This part of the work searches over biaxial strain in the (0001) plane for ZnSe (wurtzite) until its mean nearest-neighbour distance matches 2.458 Å to within 0.001 Å, using PET-MAD-S 1.6 calculations in UPET. The available settings are -1.5, -0.75, 0, +0.75 and +1.5 %, and nothing in between can be run.

First up is the run at 0 %, which gives 2.454 Å.

Our current value is too low, and stretching a crystal usually moves its atoms apart. That tells us which side to search, so the next setting was +0.75 %, giving 2.461 Å. We have run out of settings to try. 0 % and +0.75 % sit next to each other and their results straddle 2.458 Å, but neither is close enough. The better of the two is +0.75 %, giving 2.461 Å. A linear estimate places the target near +0.43 %.